### Tuning the volume per atom of Sb (Pm-3m) through the pressure

In this example we search for a value of the pressure. At that value, the volume per atom of Sb (Pm-3m) should be 29.83 Å³, give or take 0.05 Å³. We use PBE in VASP for every run. Keep in mind that only a few settings are available. They are 0, 0.5, 1 and 1.5 GPa.

Our starting point is 1.5 GPa. There the calculation gives 29.25 Å³. The current value is too low. Here the physics helps, since pressure lowers the volume per atom. The next setting is therefore 0.5 GPa. It gives 29.72 Å³. We moved in the right direction, but not far enough. The next run is further on, at 0 GPa. It gives 29.97 Å³. The settings 0 GPa and 0.5 GPa are neighbours. The target of 29.83 Å³ lies between their results. Neither result is within the tolerance, though. The closer one is 0.5 GPa, with 29.72 Å³. A straight line between the two results reaches the target at about 0.28 GPa.